To find the strain along [0001] under uniaxial stress at which SiGe7 (P3m1) has a volume per atom of 21.168 Å³ (within 0.030 Å³), I ran LDA calculations in the unnamed code. Runs are restricted to the following settings: -4.5, -3, -1.5 and 0 %.

The first run is at -1.5 % and gives 21.570 Å³.

So far the value is too high. The next setting follows from the fact that stretching a crystal usually gives it more volume, which points to -3 %. Its result is 21.383 Å³.

From the last two runs, a linear estimate lands at about -4.7 %. At -4.5 %, the closest setting available, the result is 21.183 Å³.

That is within the tolerance, so the search stops here.

All runs mentioned so far are collected below in the order they were run.

| strain (%) | volume per atom (Å³) |
|---|---|
| -1.5 | 21.570 |
| -3 | 21.383 |
| -4.5 | 21.183 |